It is to be determined at which biaxial strain in the (0001) plane the volume per atom of Ca3WO6 (R-3) is 13.86 Å³, with a tolerance of 0.03 Å³. r2SCAN calculations in VASP are used for this. The choice of setting is confined to -2, -1, 0, +1 and +2 %, as runs cannot be performed anywhere else.

A first run was made at 0 %, giving 14.00 Å³.

Because stretching a crystal usually gives it more volume, a value that is too high indicates on which side the next setting should lie. The run is therefore made with -1 %. It gives 13.87 Å³. The value is accepted, since it falls within the tolerance of the target. The search ends after two runs.